Task for CaZrO3 (cubic perovskite): tune the pressure until the density hits 4.282 g/cm³, within 0.006 g/cm³. All runs use PET-OMat-S in UPET 0.3.1. The setup allows runs at 0, 1.5, 3 and 4.5 GPa and at no other settings.

The run at 0 GPa gives 4.206 g/cm³. We know that pressure raises the density. With the value too low, the next setting is 1.5 GPa, and it returns 4.246 g/cm³. The linear estimate from the last two runs points to 2.8 GPa. We run at 3 GPa, the closest setting we have, and get 4.285 g/cm³. The result falls within the tolerance, and the search ends.